I wanted to find the strain along [010] under uniaxial stress at which TaW (Cmmm) had a Fermi velocity of 6.57 ×10⁵ m/s, to within 0.02 ×10⁵ m/s, and ran PW91 calculations in PySCF to find it. All structures had been relaxed with PBE first, and the calculations here were done on those. Runs were possible at 0, +1, +2 and +3 % and at no other settings.

I started at 0 %, which gave 6.31 ×10⁵ m/s. The result from the first run, made at an end setting, was too low. Because no setting existed past that end, the search could only continue in one direction, and +1 % gave 6.40 ×10⁵ m/s. A straight line through the last two runs reached the target at about +2.9 %. The nearest available setting was +3 %, which gave 6.63 ×10⁵ m/s. The target was bracketed by the runs at +1 % and +3 %. A run at +2 %, between those, gave 6.53 ×10⁵ m/s. In the end there was no suitable setting. The target of 6.57 ×10⁵ m/s fell between the results of +2 % and +3 %, adjacent settings whose values both lay outside the tolerance. The nearer one was +2 %, with 6.53 ×10⁵ m/s, and a linear estimate placed the target near +2.4 %.